**Protocol: setting the volume per atom of KBi2 (cubic Laves) through the biaxial strain in the (001) plane**

The aim of this experiment is to find the biaxial strain in the (001) plane at which KBi2 (cubic Laves) has a volume per atom of 37.099 Å³, with a tolerance of 0.060 Å³. The runs use PET-MAD-S 1.6 in UPET. We can perform runs at 0, +1.2, +2.4 and +3.6 %, but at no other settings.

The first run, at 0 %, gives 35.889 Å³. So far the result is too low. It is known that stretching a crystal usually gives it more volume. The search therefore continues with +1.2 %, and the calculation returns 36.271 Å³. A linear estimate from the last two points puts the target near +3.8 %, so the run is made at +3.6 %, the closest setting available, and gives 37.079 Å³. This value satisfies the tolerance, so the protocol stops at this point.